The task is to find the share of B replaced by Ga at which InBSb2 (P3m1) has a lattice parameter a of 4.467 Å. A deviation of 0.020 Å is allowed. Each run is a calculation with r2SCAN, done in VASP 6.6.1. The allowed settings are 0, 25, 50, 75 and 100 %. We cannot run a calculation at any other setting.

The first run is at 75 %. It gives 4.393 Å.

This is too low. One run does not show which way to go. So a second run is made at 25 %. It gives 4.220 Å.

A linear estimate from the last two runs gives about 96 %. The nearest available setting is 100 %. There we get 4.472 Å.

The target of 4.467 Å is reached within the tolerance. The search ends after three runs.